For Ta2O5 (Cmmm), the biaxial strain in the (010) plane is adjusted until the effective hole mass comes to 1.987 mₑ, within 0.005 mₑ. The effective hole mass is calculated with LDA in VASP. Runs are available only at -1.5, -1, -0.5 and 0 %.

The search starts at −0.5 %. The result is 2.071 mₑ. The result is too high. To learn the direction, a second run is made at −1 %. It gives 2.041 mₑ. The last two runs, joined by a straight line, point to about −1.90 %. The next run is at −1.5 %, the nearest setting. It gives 1.984 mₑ. The search finished after three runs. The last result is within the tolerance.